Task: find the biaxial strain in the (0001) plane that brings the volume per atom of NbWCN (P3m1) to 11.06 Å³. The result may deviate by 0.02 Å³. We compute with PBE in Quantum ESPRESSO 7.5. The available settings are 0, +0.75, +1.5 and +2.25 %. No others can be used.

At 0 %, the first run yields 10.78 Å³. The value so far is too low. We know that stretching a crystal usually gives it more volume. The next setting is therefore +1.5 %. It gives 11.05 Å³. The target of 11.06 Å³ is met within the tolerance. The search stops here.